Exercise: at which biaxial strain in the (001) plane does the density of ZnO (rock salt) reach 6.416 g/cm³, within 0.020 g/cm³? We answer this with calculations using PBE in VASP. Only the following settings can be computed: 0, +1.5, +3 and +4.5 %.

The first run is at +1.5 %. It gives 6.543 g/cm³.

We have a value that is too high. It is known that stretching a crystal usually lowers its density. This points to +3 % as the next setting. That run gives 6.458 g/cm³.

The last step went the right way, but not far enough. So the next run is at +4.5 %, further on. It gives 6.369 g/cm³.

The settings +3 % and +4.5 % are neighbours. The target 6.416 g/cm³ lies between their results, but neither result is within the tolerance. The closest is +3 %, with 6.458 g/cm³. A straight line between the two results reaches the target at about +3.7 %.